Matching a wanted Debye temperature within a set of crystals of three elements

Calculations with PBE in SIESTA were made one candidate at a time to find which of 13 crystals of three elements had a Debye temperature of 344.3 K, with a tolerance of 20.0 K.

Earlier calculations had already given the mean nearest-neighbour distance for every candidate. These values are collected below.

| candidate | structure | mean nearest-neighbour distance (Å) |
|---|---|---|
| Sc3AlN4 | Cmmm | 2.1902 |
| ScInO3 | R32 | 2.1235 |
| GaAlAs2 | P-4m2 | 2.4922 |
| NaSnP | P6_3mc | 2.7551 |
| La3AlP | Pm-3m | 3.0238 |
| ZrSO | P2_13 | 2.2649 |
| TiCo2Hg | Heusler | 2.6290 |
| ZrAl2Cu | P4/nmm | 2.7387 |
| Cu4Br3Cl | Pm-3m | 2.6864 |
| TaMoC2 | P-3m1 | 2.2351 |
| Zr3GeO8 | Cmmm | 2.0230 |
| HfGeO4 | Cmmm | 1.9750 |
| Li3AuI4 | I4/mmm | 3.0157 |

Among crystals of three elements, a larger mean nearest-neighbour distance had mostly gone with a lower Debye temperature in earlier results. The choice of candidates followed this trend.

1. The first candidate was Sc3AlN4, whose Debye temperature came out at 889.6 K.
2. This was too high, so a crystal with a larger mean nearest-neighbour distance was taken next: La3AlP, whose mean nearest-neighbour distance was 3.0238 Å. It gave 253.5 K.
3. By a linear estimate through the last two results, the target lay at a mean nearest-neighbour distance of about 2.9048 Å. Of those not yet calculated, Li3AuI4, at 3.0157 Å, came closest. It gave 161.1 K.
4. Contrary to the rule of thumb, Li3AuI4 gave a value further from the target. The mean nearest-neighbour distance was thus not the only factor, and the search continued. Since the result was too low, the search moved to Cu4Br3Cl, a crystal with a smaller mean nearest-neighbour distance of 2.6864 Å. Its value was 170.2 K.
5. The value lay below the target. The next candidate therefore had a smaller mean nearest-neighbour distance: ZrSO, with 2.2649 Å, which gave 432.6 K.
6. A linear estimate from the last two results placed the target near a mean nearest-neighbour distance of 2.4067 Å. The closest remaining candidate was GaAlAs2, with 2.4922 Å, which gave 352.0 K.

It was thus the crystal that had been looked for, with a result matching the target of 344.3 K.